The aim is to find, among 11 films that contain phosphorus, one whose ionisation energy equals 5.143 eV within 0.040 eV. Candidates are calculated one at a time with PBE, using VASP.

The mean nearest-neighbour distance of each candidate is known from earlier calculations and is listed below.

| candidate | crystal structure | film | mean nearest-neighbour distance (Å) |
|---|---|---|---|
| AlGa4P5(100) | Imm2 | 7.8 Å | 2.3544 |
| SrIn2SbP(11-20) | P6_3mc | 4.4 Å | 2.7131 |
| GaInP2(11-20) | R3m | 6.1 Å | 2.4121 |
| AlGa2InP4(010) | Cm | 4.0 Å | 2.3363 |
| Al2SbP(010) | Cm | 8.3 Å | 2.4374 |
| Al3B3PN5(11-20) | – | 9 Å, P at the surface | 1.6385 |
| AlInAsP(11-20) | R3m | 10.3 Å | 2.4581 |
| AlGa2AsP2(11-20) | P3m1 | 7.9 Å | 2.3738 |
| AlIn2SbP2(010) | Imm2 | 10.7 Å | 2.5473 |
| Ga2InAsP2(100) | Imm2 | 8.1 Å | 2.4152 |
| Al4SbAs2P(11-20) | R3m | 4.1 Å | 2.4063 |

Earlier results for films that contain phosphorus link a larger mean nearest-neighbour distance to a lower ionisation energy in most cases, and the candidates are chosen accordingly.

The first candidate is AlIn2SbP2(010), with a calculated ionisation energy of 4.606 eV.

Since the result falls short of the target, the next candidate has a smaller mean nearest-neighbour distance. This is AlGa2InP4(010) (2.3363 Å), which gives 5.660 eV.

The linear estimate from the last two results places the target near a mean nearest-neighbour distance of 2.4398 Å. The closest remaining candidate is Al2SbP(010), at 2.4374 Å, which yields 5.230 eV.

From the last two results, a linear estimate suggests a mean nearest-neighbour distance of about 2.4579 Å. Among the remaining crystals, AlInAsP(11-20) (2.4581 Å) is closest, and its value is 5.169 eV.

It is the crystal that was looked for, and the search ends here.